This search goes through 13 crystals that contain magnesium to find one with a density of 5.8 g/cm³ within 0.2 g/cm³. The calculations use PBEsol in VASP, one crystal at a time.

The mean atomic mass of each candidate is already known and is listed in the following table.

```json
[
  {"candidate": "MgScAg2 (Heusler)", "mean atomic mass (u)": 71.3},
  {"candidate": "MgZn7Se8 (Pm)", "mean atomic mass (u)": 69.6},
  {"candidate": "LuYMg (C2)", "mean atomic mass (u)": 96.1},
  {"candidate": "Mg5ZnS6 (Cmmm)", "mean atomic mass (u)": 31.6},
  {"candidate": "MgHgBi (half-Heusler)", "mean atomic mass (u)": 144.6},
  {"candidate": "MgTiH3 (Cmcm)", "mean atomic mass (u)": 15.0},
  {"candidate": "MgZn3Se2S2 (Cmm2)", "mean atomic mass (u)": 55.3},
  {"candidate": "MgZnC2N4 (I2_12_12_1)", "mean atomic mass (u)": 21.2},
  {"candidate": "Mg3Zn3Cd2O8 (Cm)", "mean atomic mass (u)": 38.9},
  {"candidate": "MgZrNi2Sb2 (R3m)", "mean atomic mass (u)": 79.4},
  {"candidate": "Mg3ZnTe2SeS (Pm)", "mean atomic mass (u)": 63.1},
  {"candidate": "Mg2ZnCuS4 (P4mm)", "mean atomic mass (u)": 38.2},
  {"candidate": "Mg3Al5 (P2/m)", "mean atomic mass (u)": 26.0}
]
```

The choice of candidates is guided by earlier results for crystals that contain magnesium, in which a higher mean atomic mass mostly came with a higher density. Starting with Mg3Al5, we obtain a density of 2.4 g/cm³. To bring the value up, we go to a higher mean atomic mass. The candidate LuYMg, at 96.1 u, gives 5.9 g/cm³. Since this is within the tolerance of the target, no further crystals need to be examined.